### Which of the crystals that contain mercury meets a target maximum zone-centre phonon frequency without LO shift

We look for the crystal among 13 crystals that contain mercury whose maximum zone-centre phonon frequency without LO shift is 125 cm⁻¹, within 10 cm⁻¹, and calculate the maximum zone-centre phonon frequency without LO shift of one candidate at a time with r2SCAN in VASP 6.6.1.

The following table reports the mean nearest-neighbour distance of each candidate as known from earlier calculations.

| candidate | mean nearest-neighbour distance (Å) |
|---|---|
| CsHgCl3 (cubic perovskite) | 2.89 |
| MgHgSb (half-Heusler) | 2.97 |
| AgHgO (P4/mmm) | 2.27 |
| MgHgSe2 (P3m1) | 2.61 |
| Hg2Pt (P4/mmm) | 2.81 |
| MgHgTeSe (Pmm2) | 2.67 |
| Hg6TeS5 (P31m) | 2.59 |
| HgO2 (Pa-3) | 1.78 |
| TiCo2Hg (Heusler) | 2.61 |
| Hg4TeSe3 (Pmm2) | 2.70 |
| Cd3HgTe4 (P3m1) | 2.84 |
| CdHgTeSe (P3m1) | 2.72 |
| KHgSb (P6_3/mmc) | 3.13 |

The choice follows a trend from earlier results for crystals that contain mercury: those with a larger mean nearest-neighbour distance mostly have a lower maximum zone-centre phonon frequency without LO shift.

We begin with HgO2 and obtain 812 cm⁻¹. Since the value is too high, the search moves to MgHgSb, whose mean nearest-neighbour distance is larger at 2.97 Å. Its result is 131 cm⁻¹. This matches the target of 125 cm⁻¹, and the search stops after two runs.